Search over shear strain between [001] and [100] for a wanted mean nearest-neighbour distance of Al3Sb2P (I-4m2)

This workflow looks for the shear strain between [001] and [100] that brings the mean nearest-neighbour distance of Al3Sb2P (I-4m2) to 2.5304 Å, allowing a deviation of 0.0006 Å, and answers the question with PET-MAD-S 1.6+D3(BJ) calculations in UPET. No runs can be made between the listed settings, which are 0, +1.12, +2.25 and +3.38 %.

The search begins at 0 %, where the calculation gives 2.5336 Å.

With the starting setting at the edge of what is available and its result above the target, the search can only proceed in one direction. It moves to +1.12 %, where the calculation returns 2.5300 Å.

With this, the target of 2.5304 Å is met within the tolerance, and no further runs are needed.

Interpolation between the runs gives about +1.00 % as the setting for exactly 2.5304 Å.